For WO3 (ReO3 type) I wanted the strain along [110] under uniaxial stress at which the minimum direct gap reaches 2.40 eV, within 0.01 eV. I searched for it with HSE06 calculations in VASP 6.6.1. All structures come from an earlier relaxation with PBEsol, and I used them as they were. Runs can be done at -3, -2, -1 and 0 % and at no other setting.

The search began at 0 %, with a result of 2.50 eV.

My first run used a setting at one end of the available range, and its value was already too high. That left only the settings on one side, so I ran -2 % next, which gave 2.40 eV.

Since this lies within the tolerance, no further runs were needed. The search took two runs in total.